Which of 9 crystals that contain boron has a density of 5.381 g/cm³, within 0.100 g/cm³? Calculations with PBEsol in VASP, one candidate at a time, can find out. For every candidate, the mean atomic mass is known in advance, as follows.

```
candidate	mean atomic mass (u)
Zr2NbMoB8 (Pmmm)	38
Ti2NbB6 (R-3m)	28
Na3Ta2NbB2O12 (Amm2)	37
AlBPN (I2_12_12_1)	21
GaIn2B3N6 (Cm)	35
HfAl3B8 (P6/mmm)	29
HfBN2Cl (I-4m2)	51
Sc2AlBN4 (P3m1)	23
Y3Sc2B3N8 (Pm)	31
```

Among crystals that contain boron, a higher mean atomic mass has mostly gone together with a higher density in earlier results, and that pattern guides the search.

1. First up is Zr2NbMoB8, with a result of 6.719 g/cm³.
2. Too high, then. Next is HfAl3B8, whose mean atomic mass of 29 u is lower, and it yields 5.445 g/cm³.

This crystal fits, and the search ends here.